Finding the biaxial strain in the (001) plane that gives PtS (P4_2/mmc) a chosen mean nearest-neighbour distance

For PtS (P4_2/mmc) I look for the biaxial strain in the (001) plane at which the mean nearest-neighbour distance comes to 2.2987 Å, within 0.0007 Å, using LDA calculations in SIESTA. My calculations are limited to the following settings: -1.5, -0.75, 0, +0.75 and +1.5 %.

At 0 % I obtain 2.2974 Å. The value so far is too low. Since stretching a crystal usually moves its atoms apart, I move to +1.5 %, which gives 2.3041 Å.

With the target somewhere between the results at 0 % and +1.5 %, I choose +0.75 % next. There I get 2.3007 Å. I end the search without a match. Settings 0 % and +0.75 % bracket 2.2987 Å, yet both miss it by more than the tolerance. I report 0 %, the closer one, with 2.2974 Å, and note that linear interpolation puts the target near +0.30 %.